I look among 9 crystals of space group Pmn2_1 that contain sulfur for one with a band gap of 1.0 eV within 0.1 eV, calculating each candidate in turn with r2SCAN+rVV10 in VASP. The geometries used here had been relaxed with PBE+D3(BJ) in advance.

Below, the candidates are listed with their known mean atomic mass.

```
candidate  mean atomic mass (u)
Sb2SeSI2                  101.4
VWTeS3                     76.4
W2SeS3                     90.5
ReMoSeS3                   76.2
VMoTeS3                    61.8
WS2                        82.7
BiSbS2I2                  108.1
Sb2S2IBr                   85.7
W2TeS3                     98.6
```

Among crystals of space group Pmn2_1 that contain sulfur, those with a higher mean atomic mass have mostly shown a larger band gap in earlier results. I relied on this when selecting candidates.

The first candidate is VMoTeS3, with a band gap of 0.0 eV. Since the value is below the target, I choose ReMoSeS3, whose mean atomic mass is higher at 76.2 u. Its result is 0.0 eV. To bring the value up, I pick W2SeS3, with a higher mean atomic mass (90.5 u), and get 0.9 eV. With this result, the search is complete. This is the crystal I was after.